There are 11 candidates, all of them crystals of space group Cm. We want one with a minimum direct gap of 2.824 eV, accurate to 0.100 eV. The calculations use PBE, run in VASP.

Earlier calculations give the formation energy of each candidate. The table below lists these values.

| candidate | formation energy (eV/atom) |
|---|---|
| Si3Sn2C5 | 0.232 |
| Li4SiGeTe6 | −0.524 |
| Y2In3BN6 | −0.391 |
| MgZn3Cd2O6 | −1.477 |
| Al2GaIn2N5 | −0.569 |
| Na3Tl2Ag3Se4 | −0.514 |
| Lu4Se3O3 | −2.691 |
| CdHgS2 | −0.375 |
| SnPb2SeS2 | −0.502 |
| RbLaZrHfO6 | −3.242 |
| Sc2Ge2Te4S | −0.716 |

For crystals of space group Cm, earlier results link the formation energy to the minimum direct gap. A higher formation energy mostly comes with a smaller minimum direct gap. The search follows this trend. The search begins with CdHgS2, which gives 0.247 eV. That value is too low. A lower formation energy should help, so we try Lu4Se3O3 (−2.691 eV/atom). The result is 1.765 eV. This is too low. So we choose a crystal with a lower formation energy: RbLaZrHfO6, with −3.242 eV/atom. It gives 3.539 eV. Consider the range that the search rule and the earlier results allow. The wanted formation energy lies between −3.242 eV/atom and −2.691 eV/atom. We check the untried candidates against this range. None of them falls inside it. The best result remains 3.539 eV, obtained for RbLaZrHfO6.